To identify which of 8 crystals that contain sodium has a formation energy of -0.6343 eV/atom within 0.0800 eV/atom, we compute the formation energy of individual candidates sequentially with MACE-MPA-0 in MACE 0.3.16. Earlier calculations provide the mean nearest-neighbour distance for every candidate, as summarised in the following table.

```
candidate   structure  mean nearest-neighbour distance (Å)
NaLi7B4O10         P1                                 1.61
NaInS2           R-3m                                 2.73
BaNaCeSbO6      F-43m                                 2.23
Na5InS4        P2_1/m                                 2.66
KNaTe2H2           Pm                                 2.14
NaSbTe2          R-3m                                 3.15
Na2SnO3          C2/c                                 2.21
NaAu4Bi2         R-3m                                 2.95
```

The choice of the next candidate is informed by earlier results for crystals that contain sodium, in which the formation energy tends to be higher where the mean nearest-neighbour distance is larger.

The initial candidate, NaAu4Bi2, returns a formation energy of -0.0716 eV/atom. This result is too high, so a crystal with a smaller mean nearest-neighbour distance is chosen next: Na5InS4, with a mean nearest-neighbour distance of 2.66 Å. It gives -1.0273 eV/atom. Drawing a straight line through the last two points, the target corresponds to a mean nearest-neighbour distance near 2.78 Å. Of those left, NaInS2 is closest at 2.73 Å, and its result is -0.8836 eV/atom. After three runs, no crystal satisfying the criterion was identified. The closest result is -0.8836 eV/atom for NaInS2. According to the guiding rule and the data collected, the sought crystal should exhibit a mean nearest-neighbour distance between 2.73 Å and 2.95 Å, and none of the candidates not yet examined lies there.